Which of 12 crystals that contain phosphorus has a Young's modulus of 76 GPa, within 4 GPa? To find out, the Young's modulus was calculated for one candidate after another with PET-OMAD-S in UPET. Values of the mean nearest-neighbour distance from earlier calculations are available for all the candidates and are listed in the table.

```
candidate	mean nearest-neighbour distance (Å)
MoP2 (C2/m)	2.38
AlGaIn4Sb2P4 (Cm)	2.47
Al2Ga2P3N (Pm)	2.15
Sb4AsPS4 (Cm)	2.46
Al2In3AsPN3 (Pm)	2.12
Al3In2As2P3 (R3m)	2.41
Al2GaPN2 (P3m1)	1.99
La4P3Te (Pm-3m)	3.05
Ga3Sb2P (Imm2)	2.46
Zn2GeSnP4 (I-4)	2.37
Ga6Sb5P (Cm)	2.55
Al3In2As3P2 (R3m)	2.46
```

In earlier results for crystals that contain phosphorus, the mean nearest-neighbour distance and the Young's modulus mostly move in opposite directions, with a larger mean nearest-neighbour distance going with a lower Young's modulus, and this guided the choice.

First, Ga3Sb2P was calculated, and the result is 81 GPa. As this is too high, a crystal with a larger mean nearest-neighbour distance was needed, and AlGaIn4Sb2P4, at 2.47 Å, gives 74 GPa. The result is within the tolerance of the target, which means this is the crystal being looked for. The search took two runs.